Target: a minimum direct gap of 4.56 eV, within 0.20 eV, among 12 crystals that contain silicon. Each candidate is calculated separately with PBE in CP2K 2026.2.

Each candidate is listed with its mean atomic mass, which is already known.

| candidate | structure | mean atomic mass (u) |
|---|---|---|
| HfSiSn2O8 | Cmm2 | 48 |
| Si11Ge5 | Pm | 42 |
| SiO2 | I-42d | 20 |
| Lu2Si3N4O3 | P-42_1m | 45 |
| Y2Si3P4O3 | P-42_1m | 36 |
| Si4Sn | C2 | 46 |
| ZrSiGe2O8 | P3 | 33 |
| Si7Ge3 | R3m | 41 |
| BaSr2MgSi2O8 | P-3m1 | 37 |
| Sc2SiGeO7 | Cm | 28 |
| ZrSiGeO6 | P2 | 32 |
| HfTi2SiO8 | Pmmm | 36 |

The selection uses a trend seen in earlier results for crystals that contain silicon: a higher mean atomic mass mostly comes with a smaller minimum direct gap.

1. First, Y2Si3P4O3 is calculated, giving 1.68 eV.
2. Since the result falls short of the target, the search turns to SiO2, whose mean atomic mass is lower, at 20 u. Its result is 5.75 eV.
3. Linear estimate from the last two points: target at a mean atomic mass of about 25 u. Closest remaining candidate: Sc2SiGeO7, at 28 u. Result: 4.49 eV.

This crystal satisfies the tolerance for the target value 4.56 eV, which ends the search after three runs.